## Selecting a crystal from crystals that contain titanium by its density of states near the Fermi level

The question is which of 9 crystals that contain titanium has a density of states near the Fermi level within 0.020 states/eV per atom of 0.397 states/eV per atom. Calculations with PBEsol in VASP are made for one candidate after another.

For each candidate, the volume per atom is available from earlier calculations. The table that follows gives these values.

| candidate | volume per atom (Å³) |
|---|---|
| Ti2PtW (P4/mmm) | 15.171 |
| Ti3Ir3Si2Ge (P-6) | 14.485 |
| TiMn2Ga5 (I4/mmm) | 13.914 |
| TiRu (R-3m) | 14.539 |
| TiRuPb2O6 (I4/m) | 12.071 |
| TiNbMo2 (Imm2) | 15.876 |
| Li3Ti (Cu3Au type) | 17.609 |
| ZrTi2Ta2N5 (R3m) | 10.287 |
| Ti3MoN2 (Imm2) | 12.187 |

Earlier results for crystals that contain titanium point to a relation between volume per atom and density of states near the Fermi level. A larger volume per atom mostly comes with a higher density of states near the Fermi level. The search is guided by this relation.

The first candidate, TiRu, gives 0.795 states/eV per atom. Since the result is too high, Ti3MoN2 is chosen next for its smaller volume per atom of 12.187 Å³. It yields 0.700 states/eV per atom. The result is above the target. The next candidate, ZrTi2Ta2N5, has a smaller volume per atom of 10.287 Å³ and gives 0.410 states/eV per atom. The result meets the target of 0.397 states/eV per atom within the tolerance. This crystal is the one sought, and the search ends after three runs.